Target: a lattice parameter c of 12.55 Å for CuPt (R-3m), with a tolerance of 0.01 Å. The setting to vary is the pressure, and the calculations use PBEsol in VASP 6.6.1. The settings available for the runs are 0, 3, 6, 9 and 12 GPa, and no others.

Run one is at 0 GPa. It gives 12.77 Å. The current value is too high. From physics, pressure usually shortens the lattice parameters. That points us to 6 GPa, and the run gives 12.65 Å. From the last two runs, a linear estimate points to 11.0 GPa. Rounding to the nearest available setting, we run at 12 GPa and obtain 12.55 Å. The result matches the target within the tolerance, so we stop here.